This section locates, by MACE-MPA-0 calculations in MACE, the biaxial strain in the (0001) plane for which the volume per atom of TaNbCN (R3m) equals 11.054 Å³ within 0.020 Å³. Calculations are available only at -1, 0, +1 and +2 %.

A first run at 0 % returns 11.156 Å³. The value so far is too high. Since stretching a crystal usually gives it more volume, the next run used −1 %, which gave 11.052 Å³.

With this, the search for 11.054 Å³ is complete after two runs. By interpolating between the runs, we estimate that exactly 11.054 Å³ corresponds to about −0.98 %.